# Finding a target effective electron mass among crystals that contain titanium

The goal is a crystal with an effective electron mass of 0.634 mₑ. A deviation of up to 0.020 mₑ is accepted. There are 10 crystals that contain titanium to choose from. We calculate them one by one with PBE in Quantum ESPRESSO. Earlier calculations provide the band gap for each candidate, as listed in the table.

| candidate | band gap (eV) |
|---|---|
| BaSrHfTiO6 (Pmmm) | 2.4 |
| Sr4ZrHfTi2O12 (I4/mmm) | 2.4 |
| La4Hf3TiO14 (R-3m) | 3.3 |
| NaLaTi2O6 (Amm2) | 2.2 |
| Ti2Ge3SnO9 (P4/mmm) | 1.4 |
| Ba2SrTi3O9 (Pm) | 2.3 |
| Sr2CaTi2O7 (I4mm) | 1.9 |
| TiPtSi (half-Heusler) | 0.9 |
| TiGeO4 (Pmmm) | 1.3 |
| Ba2ZrTiO6 (Amm2) | 2.8 |

Earlier results for crystals that contain titanium show that those with a larger band gap mostly have a larger effective electron mass. This guides the choice of candidate.

First comes Ba2SrTi3O9. Its result is 0.827 mₑ.

The value exceeds the target. A smaller band gap is called for. NaLaTi2O6 has 2.2 eV and gives 0.882 mₑ.

The calculation for NaLaTi2O6 moved away from the target. So the rule based on the band gap does not always hold. The search proceeds. Since the result is too high, Sr2CaTi2O7 comes next. Its band gap of 1.9 eV is smaller. The calculation gives 0.621 mₑ.

This crystal meets the target of 0.634 mₑ. No more candidates need testing.